At which biaxial strain in the (001) plane does the in-plane stress of Co3Ni2Si10 (Immm) come to 5.14 GPa, within 1.00 GPa? I answered this with calculations using PBEsol in VASP. Only -3, -1.5, +1.5 and +3 % can be used as settings.

Starting at -1.5 %, I obtain -5.67 GPa. At this point the result was too low. It is known that more stretching needs more tensile stress, so the next run used +3 % and gave 8.10 GPa. A linear estimate from the last two points gives about +2.0 %, so I chose the nearest available setting, +1.5 %. This yields 4.75 GPa. The value is within the tolerance, so the search was complete after three runs.